### Tuning the minimum direct gap of GaAs (zinc blende) by pressure

We search for the pressure that brings the minimum direct gap of GaAs (zinc blende) to 1.48 eV. The tolerance is 0.01 eV. All runs use HSE06@PBE in GPAW 26.7.0. Structure relaxation was done separately, with PBEsol. Runs are possible only at 0, 0.5, 1, 1.5 and 2 GPa.

First run: at 1 GPa, the value is 1.38 eV. This lies below the target. A second run at 1.5 GPa should show which way to go. It yields 1.44 eV.

By a linear estimate, the target lies at about 1.83 GPa. The next run is at 2 GPa, the nearest available setting. It yields 1.50 eV. No setting meets the target. The results for the neighbours 1.5 GPa and 2 GPa bracket 1.48 eV, but both miss the tolerance. The nearest is 2 GPa, at 1.50 eV. Linear interpolation puts the target near 1.83 GPa.